## Zn4TeSe3 (P-43m): search over pressure for a target band gap

Aim of this series: the pressure giving Zn4TeSe3 (P-43m) a band gap of 0.972 eV within 0.020 eV, found from runs with PBEsol+D3 in GPAW. Before these runs, the structures had been relaxed using PBE. Runs were possible only at 0, 2, 4 and 8 GPa.

Started at 0 GPa. Result: 0.875 eV. The result of the first run, made at an end of the range of settings, was too low. That left only the settings on one side. 2 GPa was tried next and gave 0.986 eV. This result was close enough to the target of 0.972 eV, within the tolerance, and the search was finished. For exactly 0.972 eV, interpolation between the runs gave a setting of about 1.75 GPa.